## Tuning the volume per atom of OsAsP (Pmn2_1) by pressure

The question is at which pressure the volume per atom of OsAsP (Pmn2_1) reaches 15.82 Å³, within 0.03 Å³. I answer it with PBE calculations in VASP. My runs are limited to 0, 2, 4, 6 and 8 GPa.

A first calculation at 8 GPa yields 15.54 Å³. Status: the value is too low. From physics, pressure lowers the volume per atom. I therefore ran 6 GPa next, which returned 15.69 Å³. The straight line through the last two results meets the target at about 4.3 GPa. At 4 GPa, the closest setting, the result is 15.84 Å³. This is close enough to the target of 15.82 Å³, and the search ends after three runs.